At which thickness of a film with (11-20) faces does the band gap of MgCd3Te2Se2 (P3m1) reach 1.772 eV, within 0.050 eV? Calculations with PBE in GPAW answer this. A run can be set up at 4.5, 6.8, 9 and 11.3 Å, but not at any other setting.

The first run, at 9 Å, gives 1.617 eV.

The result is too low, but a single run does not show the direction. The next run, at 4.5 Å, gives 2.332 eV.

The target is enclosed by the runs at 4.5 Å and 9 Å. The next run, at 6.8 Å, lies between them and gives 1.803 eV.

That meets the target within the tolerance, so the search finishes with three runs.